A target formation energy among crystals that contain zirconium

Which of 12 crystals that contain zirconium has a formation energy of −3.05 eV/atom, to within 0.10 eV/atom? The formation energy is calculated with r2SCAN in VASP, one candidate at a time. Each candidate has a known mean nearest-neighbour distance from earlier calculations. They are as follows.

| candidate | structure | mean nearest-neighbour distance (Å) |
|---|---|---|
| ZrNi2Sn | Heusler | 2.7130 |
| Zr3Nb2C5 | I4/mmm | 2.2771 |
| ZrHfSnS6 | P3m1 | 2.6455 |
| Zr2HfW3N6 | P3 | 2.0981 |
| BaSrZr2O6 | Fm-3m | 2.2627 |
| ZrS | NiAs type | 2.6425 |
| ZrTaInC | P-6m2 | 2.4444 |
| ZrHfTiS6 | P3m1 | 2.5067 |
| ZrHfTiSe6 | P3m1 | 2.6350 |
| Zr2HfWSi4 | Pm | 2.5454 |
| Zr2MoN | P6_3/mmc | 2.4473 |
| BaSr2Zr3O9 | P-3m1 | 2.2462 |

For crystals that contain zirconium, earlier results link a larger mean nearest-neighbour distance with a higher formation energy in most cases. That trend steers the choice of candidate.

The search starts with BaSrZr2O6, whose formation energy comes out at −3.62 eV/atom. Too low. The next candidate should have a larger mean nearest-neighbour distance, so ZrTaInC (2.4444 Å) is tried. It gives −0.68 eV/atom. Linear estimate from the last two results: a mean nearest-neighbour distance of about 2.2979 Å. The closest remaining candidate is Zr3Nb2C5, at 2.2771 Å. It gives −0.89 eV/atom. Nothing suitable turned up in three runs. The guiding rule, applied to the results to date, places the mean nearest-neighbour distance between 2.2627 Å and 2.2771 Å. No untested candidate lies in that interval. The closest value was that of BaSrZr2O6, at −3.62 eV/atom.